We look for the pressure that brings the minimum direct gap of AlAgSe2 (I-42d) to 1.148 eV, allowing a deviation of 0.005 eV. Each run uses PBEsol in the unnamed code. Only the settings 0, 0.5, 1, 1.5 and 2 GPa are available for the runs, so the answer has to be one of these.

We start at 0 GPa. The result is 1.075 eV. Next comes 0.5 GPa, which gives 1.099 eV. It is chosen because the first run, made at the extreme setting, gave a value that was too low, so only settings on the opposite side are left to try. A linear estimate based on the last two runs gives about 1.52 GPa. Running at the nearest setting, 1.5 GPa, yields 1.147 eV. No more runs are needed, since this result is within the tolerance of the target.

To close, the runs are gathered in one table, kept in the order in which they were made.

<table>
<tr><th>pressure (GPa)</th><th>minimum direct gap (eV)</th></tr>
<tr><td>0</td><td>1.075</td></tr>
<tr><td>0.5</td><td>1.099</td></tr>
<tr><td>1.5</td><td>1.147</td></tr>
</table>